**Dependence of the lattice parameter c of ZrReTe2S2 (P-6m2) on the pressure**

For ZrReTe2S2 (P-6m2), the pressure is varied until the calculated lattice parameter c equals 13.345 Å within 0.010 Å. All runs use r2SCAN+D3(BJ) in VASP. Calculations are available only at the settings 0, 0.5, 1, 1.5 and 2 GPa.

The search begins at 0 GPa, where the result is 13.613 Å. It is established that pressure usually shortens the lattice parameters. Since the value so far is too high, the search moved to 0.5 GPa, where the calculation gave 13.533 Å. The last two results, joined by a straight line, point to about 1.67 GPa. Since the nearest available setting is 1.5 GPa, the next run is made there. It gives 13.399 Å. A straight line fitted to the previous two runs crosses the target at about 1.90 GPa. The next calculation uses the closest available setting, 2 GPa, and yields 13.341 Å. This meets the target of 13.345 Å within the tolerance, and the search concludes after four runs.